Among 10 crystals that contain silicon, we look for a density of 6.40 g/cm³, within 0.20 g/cm³. One candidate at a time, MACE-MPA-0 calculations in MACE give the density. Below, each candidate comes with its known mean atomic mass.

```
candidate	structure	mean atomic mass (u)
Ga2SiGeO7	Cm	32.01
HfSi2GeO8	Imm2	36.27
Cd2SiH2O5	Imm2	33.49
NiPtRuSi6	P3m1	58.15
ZrHfCo4SiGe3	Amm2	75.14
Si3Ge4Sn	Cc	61.69
NbPtSiP	P4/nmm	86.76
YTaSi2O8	I-4m2	37.83
HfNiSiGe	Pmn2_1	84.47
ZrHf2SiO8	I-42m	50.36
```

For crystals that contain silicon, earlier results link a higher mean atomic mass to a higher density in most cases, and we pick candidates accordingly.

We start with ZrHf2SiO8, which gives 7.70 g/cm³. The result is too high. Next comes HfSi2GeO8, whose mean atomic mass is lower at 36.27 u, and it yields 6.30 g/cm³. That makes this crystal the one we want, and we stop here.